At what share of Y replaced by Zr does the bulk modulus of YB2 (P6/mmm) come to 253 GPa, within 4 GPa? To find out, calculations were run with PBEsol in VASP 6.6.1. Calculations are available only at the settings 0, 25, 50, 75 and 100 %.

The first run, at 50 %, gives 208 GPa.
The first result falls short of the target. To learn which way the value changes, a second run is made at 75 %, and it yields 230 GPa.
Since the previous step was in the right direction but too short, the search goes further, to 100 %, where the result is 251 GPa.
This is close enough to the target of 253 GPa, and the search stops.